The question is which of 9 crystals that contain vanadium has a density of 3.62 g/cm³, within 0.20 g/cm³. We calculate the density one candidate at a time, with SevenNet-0 in SevenNet.

The table below lists the known mean atomic mass of each candidate.

```
candidate	structure	mean atomic mass (u)
Ti3VO8	Cm	26.88
Zr6Hf4VAlN12	C2	62.80
NbVC	P2_1/m	51.95
ScV4N5	P4/mmm	31.88
TiV3O8	Pmm2	27.39
TaVC2	R-3m	63.98
Li2NbVO6	R-3	25.37
Ti3VSi2Ge2	Pm	49.50
VGe3	Pm-3n	67.21
```

In earlier results for crystals that contain vanadium, the mean atomic mass and the density mostly rise together: a higher mean atomic mass tends to come with a higher density. This informs which candidate we take.

The first candidate is Ti3VSi2Ge2, and its density comes out as 5.46 g/cm³.

Since the value is too high, we pick a candidate with a lower mean atomic mass. That is ScV4N5, at 31.88 u, which yields 3.44 g/cm³.

This is the crystal we were looking for, and the search ends here.